Adjusting biaxial strain in the (0001) plane to obtain a given mean nearest-neighbour distance for Li6In5Cd (P3m1)

For Li6In5Cd (P3m1), we seek the biaxial strain in the (0001) plane that brings the mean nearest-neighbour distance to 2.8379 Å, allowing a deviation of 0.0010 Å. The values come from VASP 6.6.1 calculations with PBEsol. Calculations are available at -2.4, -1.6, -0.8 and 0 % and at no other settings.

A first calculation is made at 0 % and returns 2.8620 Å. The value so far is too high. Since stretching a crystal usually moves its atoms apart, the next setting is -0.8 %, which gives 2.8557 Å. The linear estimate from the last two runs is about -3.06 %, and the nearest available setting, -2.4 %, yields 2.8373 Å. Since this falls within the tolerance, the search is complete.